Which of 14 crystals that contain tungsten has a formation energy of -0.41 eV/atom, within 0.04 eV/atom? The formation energy is calculated for one candidate at a time with r2SCAN+rVV10 in the unnamed code. Before the search begins, the mean nearest-neighbour distance of each candidate is taken from earlier calculations and listed in the table that follows.

```
candidate,structure,mean nearest-neighbour distance (Å)
W2Mo2Te5Se2S,Cm,2.581
NbW2MoTe8,P-6m2,2.742
VW3Te4Se4,P3m1,2.591
W2Te3S,Cm,2.564
W2MoTe6,P3m1,2.722
TaW,Cmmm,2.770
WMoTeS3,P2_1/m,2.453
ZnWO4,I4_1/a,1.842
W2MoS6,P3m1,2.406
WTe2,R3m,2.723
WMoSe4,P-6m2,2.529
Nb4WCN4,R3m,2.170
WMoTe4,C2/m,2.721
Ta2WTe2Se2S2,P3m1,2.591
```

Earlier results for crystals that contain tungsten show that those with a larger mean nearest-neighbour distance mostly have a higher formation energy. The next candidate is chosen with this in mind.

The search begins with NbW2MoTe8, which gives -0.24 eV/atom. The result is above the target. The search therefore moves to a crystal with a smaller mean nearest-neighbour distance, WMoTe4 (2.721 Å), which gives -0.20 eV/atom. The result for WMoTe4 moved away from the target, against the rule of thumb, so the mean nearest-neighbour distance is not all that decides the outcome. The search continues. Since the value is too high, a candidate with a smaller mean nearest-neighbour distance is chosen next. This is VW3Te4Se4, whose mean nearest-neighbour distance is 2.591 Å, and its result is -0.39 eV/atom. The search is complete after three runs, because this crystal matches the target within the tolerance.